How the biaxial strain in the (0001) plane sets the minimum direct gap of TiSiC2 (P6_3mc)

Suppose we need the minimum direct gap of TiSiC2 (P6_3mc) to be 1.186 eV, to within 0.010 eV. At which biaxial strain in the (0001) plane does that happen? Calculations with PBEsol in VASP can tell us. For this question, the allowed settings are -1.5, 0, +1.5 and +3 %. A run at any other setting is not possible.

The first calculation, at 0 %, gives 1.167 eV. Since the result is too low and a single run cannot show the direction, we try -1.5 % next, which gives 1.149 eV. Next, we draw a straight line through the last two points. It meets the target near +1.6 %, so we run at +1.5 %, the closest setting, and get 1.219 eV. Here no available setting hits the target. Between 0 % and +1.5 %, two neighbours, the results fall on either side of 1.186 eV, and both miss the tolerance. The nearest result comes from 0 %: 1.167 eV. A straight-line estimate puts the target at about +0.5 %.